Problem: for Se (P3_121), which biaxial strain in the (0001) plane brings the band gap to 0.54 eV within 0.02 eV? Each trial is a PBE+D3(BJ) calculation in VASP. Runs are possible only at -2, -1, 0, +1 and +2 %.

A first run at 0 % yields 0.45 eV. One run below the target fixes no direction, so a second is made at +2 %, giving 0.62 eV.

The last two runs, joined by a straight line, meet the target at about +1.1 %. At +1 %, the nearest setting, the result is 0.53 eV. This lies within the tolerance, so the search ends after three runs.